Sought: the isotropic strain that brings the energy above the undeformed crystal of BN (P6_3/mmc) to 10 meV/atom, within 2 meV/atom. Each run uses PBEsol in the unnamed code. The available settings are +0.6, +1.2, +1.8 and +2.4 %. No other setting can be run.

A first run at +0.6 % yields 2 meV/atom.
It is known that the energy rises as the crystal is deformed further. Because the current value is too low, the next run used +1.2 % and obtained 9 meV/atom.
Since the result is within the tolerance, the search ends.